At what share of Te replaced by Se does the lattice parameter c of Te (Pm-3m) reach 3.1249 Å, within 0.0090 Å? Calculations with PET-OMat-S in UPET are used to answer this. Results can be obtained at 0, 37.5, 50, 75 and 100 % and at no other setting.

The search begins at 75 %, which gives 2.8606 Å. This is too low, and a single run cannot show which way to move, so a second run is made at 100 %. It gives 2.7738 Å.

The previous step led away from the target. Reversing direction, a run at 50 % yields 3.1261 Å. That result lies within the tolerance, and the search is complete.